The task is to find the biaxial strain in the (010) plane that brings the mean nearest-neighbour distance of Ga3In2AsP4 (Imm2) to 2.4780 Å. A deviation of up to 0.0020 Å is accepted. We use PBE in VASP. We can compute results at -1.6, -0.8, 0, +0.8 and +1.6 %, and at no other setting.

We start at 0 %. The result is 2.4632 Å. The value so far is too low. It is known that stretching a crystal usually moves its atoms apart. The next run therefore used +0.8 % and gave 2.4709 Å.

A straight line through the last two runs reaches the target at about +1.54 %. The nearest available setting is +1.6 %. It gives 2.4784 Å. This is close enough to the target of 2.4780 Å. The search stops here.